**The volume per atom of ZrSnPb2O6 (P4/mmm) as a function of pressure**

I looked for the pressure at which ZrSnPb2O6 (P4/mmm) has a volume per atom of 13.0 Å³, allowing 0.1 Å³ either way, and used r2SCAN in VASP 6.6.1 for every run. Runs can be done at 0, 4, 8 and 16 GPa and at no other setting.

The first run, at 0 GPa, gave 14.0 Å³. The current value is too high. Pressure lowers the volume per atom, so I chose 4 GPa as the next setting. It gave 13.7 Å³. Drawing a straight line through the last two results, I expected the target near 13.3 GPa. The closest setting I could use was 16 GPa, which gave 13.0 Å³. Since this lies within the tolerance, no further runs were needed. The search took three runs in total.